At what biaxial strain in the (100) plane does the volume per atom of ZrHf3O8 (Amm2) come to 10.697 Å³, within 0.020 Å³? To find out, calculations were run with PET-OMAD-S+D3(BJ) in UPET 0.3.1. Calculations are available only at the settings -0.8, 0, +0.8 and +1.6 %.

Starting at +1.6 %, the calculation produces 10.933 Å³. At this stage the value was too high. It is known that stretching a crystal usually gives it more volume. The search therefore turned to +0.8 %, and the result was 10.822 Å³. A straight line through the last two runs reaches the target at about -0.10 %. The nearest available setting is 0 %, which gives 10.710 Å³. This meets the target of 10.697 Å³ within the tolerance, and the search concludes after three runs.

The complete sequence of runs is shown in the table that follows, from first to last.

<table>
<tr><th>strain (%)</th><th>volume per atom (Å³)</th></tr>
<tr><td>1.6</td><td>10.933</td></tr>
<tr><td>0.8</td><td>10.822</td></tr>
<tr><td>0</td><td>10.710</td></tr>
</table>